At what pressure does the lattice parameter b of Na3LiZn2S4 (Imm2) reach 7.667 Å, to within 0.030 Å? This question is addressed here by calculations with LDA in SIESTA 5.4.2. The set of settings at which calculations were possible is limited to 0, 5, 10 and 20 GPa.

Calculated at 0 GPa, the value is 8.325 Å.

At this stage the result is too high. It is known that pressure usually shortens the lattice parameters, and the search therefore moves to 10 GPa. This setting gives 7.934 Å.

Drawing a straight line through the two most recent results suggests about 16.8 GPa. The run is therefore made at 20 GPa, the nearest available setting, and yields 7.686 Å.

Since this agrees with the target of 7.667 Å to within the tolerance, the search concludes after three runs.